**Strain along [100] under uniaxial stress as a means of setting the band gap of Ga5InN6 (Cm)**

The following runs, performed with PBE0@PBE in GPAW 26.7.0, seek the strain along [100] under uniaxial stress that brings the band gap of Ga5InN6 (Cm) to 2.97 eV, with a tolerance of 0.01 eV. Relaxation of the crystal structures had been carried out beforehand with PBEsol. Calculations are available only at the following settings: 0, +1, +2 and +3 %.

The search begins at 0 %, where the result is 3.10 eV. At the extreme setting used first, the value was too high. This leaves only the settings on one side to be tried. The run at +1 % gives 3.04 eV. Linear estimation from the two latest results suggests a setting of about +2.2 %. The nearest one available, +2 %, returns 2.97 eV. The deviation from the target is within the tolerance, and the search stops here.

Each of the preceding runs appears below, listed in the order of calculation.

| strain (%) | band gap (eV) |
|---|---|
| 0 | 3.10 |
| 1 | 3.04 |
| 2 | 2.97 |